**Which strain along [010] under uniaxial stress gives Ta3WMo2 (Amm2) the density I wanted**

Here the goal is a density of 15.07 g/cm³ for Ta3WMo2 (Amm2), to within 0.01 g/cm³, by adjusting the strain along [010] under uniaxial stress. I did the calculations with PET-OMat-S in UPET. For this I'm restricted to runs at -2.25, -1.5, -0.75 and 0 %.

First I tried 0 %. That gives 14.97 g/cm³.

The result so far is too low, and stretching a crystal usually lowers its density. That points to -0.75 %, and the run there gave 15.01 g/cm³.

That moves toward the target but falls short, so I pushed on to -2.25 %. The result is 15.07 g/cm³.

Since this is within the tolerance, I ended the search here.